Question: at what pressure is the mean nearest-neighbour distance of LiBr (rock salt) equal to 2.74 Å, within 0.01 Å? Method: SevenNet-0 calculations with SevenNet. Keep in mind that runs can be done at 0, 0.5, 1 and 1.5 GPa and nowhere in between.

At 0 GPa, the first result is 2.77 Å.

The current value is too high. Since pressure usually brings the atoms closer together, we choose 0.5 GPa, and the result is 2.74 Å. That is close enough to the target of 2.74 Å, and we are done after two runs.